## Determination of the strain along [001] under uniaxial stress that yields a target minimum direct gap in ZnSiS3 (Cc)

This study seeks the strain along [001] under uniaxial stress that brings the minimum direct gap of ZnSiS3 (Cc) to 2.417 eV, within 0.010 eV, by means of PBEsol calculations with VASP 6.6.1. The available runs are restricted to settings of -1.5, 0, +1.5 and +3 %.

An initial calculation at 0 % yields 2.486 eV. The result exceeds the target. As the direction of the dependence is not yet known, a further run at -1.5 % is performed, yielding 2.422 eV. This value lies within the tolerance, and the search therefore ends after two runs.